Sought here is the share of Nb replaced by Ta at which NbN (I4_1md) attains a Poisson's ratio of 0.303, within 0.001, as calculated with SevenNet-0 in SevenNet. At present, runs can be set up at 0, 25, 50, 75 and 100 % only.

Starting at 25 %, the calculation yields 0.301. One run leaves the direction open, and the value is too low. The second run, at 50 %, gives 0.303. With 0.303 at 50 %, the target of 0.303 is met after two runs.